The aim of this part was to find the share of O replaced by Se at which the maximum gap near the Fermi level of BaWO4 (I4_1/a) reached 5.732 eV, within 0.020 eV. To answer this, calculations were run with DD-RSH-CAM+SOC in the unnamed code. The crystal structures used here had been relaxed beforehand with HSE06. We were able to run the calculations at 0, 3.12, 6.25 and 12.5 % and at no other settings.

I started at 0 %, which gave 8.361 eV. The value from the first run was too high, and that run had been made at one end of the range of settings. This left only settings on one side, and of these 6.25 % was run next, giving 5.683 eV. The target was enclosed by the runs at 0 % and 6.25 %. A run at 3.12 %, between them, gave 5.731 eV. As this was close enough to 5.732 eV, the search was finished.

The runs were recorded in the table below in the same order as they were made.

```
share replaced (%)  max. gap near the Fermi level (eV)
0                                                8.361
6.25                                             5.683
3.12                                             5.731
```